## Choice of the biaxial strain in the (001) plane for a wanted in-plane stress in Al4GaIn2P7 (Imm2)

For Al4GaIn2P7 (Imm2), an in-plane stress of -1.21 GPa is wanted, within 0.10 GPa. The biaxial strain in the (001) plane that gives it is found from MACE-MPA-0 calculations in MACE 0.3.16. Runs are possible only at -1, -0.5, +0.5 and +1 %.

The starting point is -0.5 %. There, -0.57 GPa is found. -1 % is chosen next. The reason is that the current value is too high and more stretching needs more tensile stress. The run at -1 % gives -1.16 GPa. The target of -1.21 GPa is therefore reached within the tolerance. The search stops here.